Tuning the density of CsSnI3 (cubic perovskite) by pressure

Here we look for the pressure at which the density of CsSnI3 (cubic perovskite) equals 9.55 g/cm³, within 0.20 g/cm³, based on PBE calculations in the unnamed plane-wave code. Runs are available only at the following settings: -2, 0, 3, 7, 15, 30, 50, 75 and 100 GPa.

Starting at 0 GPa, the calculation gives 4.26 g/cm³. So far the result is too low. It is known that pressure raises the density, which points the search toward 3 GPa. That run gives 4.87 g/cm³. A straight line through the last two runs reaches the target at about 26.0 GPa. The nearest available setting is 30 GPa, which gives 7.31 g/cm³. The last two runs, joined by a straight line, give an estimate of about 54.8 GPa. The next run therefore goes to 50 GPa, the nearest available setting, giving 8.29 g/cm³. Drawing a straight line through the last two results puts the target near 75.7 GPa. The closest setting on offer is 75 GPa, and it gives 9.24 g/cm³. The direction was right, but the step was too small. At 100 GPa, further along, the result is 10.03 g/cm³. The search ends without a match. Settings 75 GPa and 100 GPa are neighbours, and the target of 9.55 g/cm³ falls between their results, yet both miss the tolerance. The nearer one is 75 GPa, which gives 9.24 g/cm³. Drawing a straight line between the two results puts 9.55 g/cm³ at roughly 84.8 GPa.